### Tuning the mean nearest-neighbour distance of Cd3Hg3Te5S (Pmmm) through the pressure

The question was at which pressure the mean nearest-neighbour distance of Cd3Hg3Te5S (Pmmm) reached 2.90 Å, within 0.01 Å. We answered it with r2SCAN calculations in the unnamed code. Runs were possible only at 0, 1.5, 3 and 6 GPa.

At 0 GPa, the first run gave 2.92 Å. Pressure usually brings the atoms closer together. The value so far was too high, so this fixed the side to search. We ran 3 GPa and obtained 2.88 Å.

The linear estimate from the last two runs was about 1.5 GPa. The nearest setting we could use was 1.5 GPa. There the value was 2.90 Å. This lay within the tolerance of the target, so we stopped.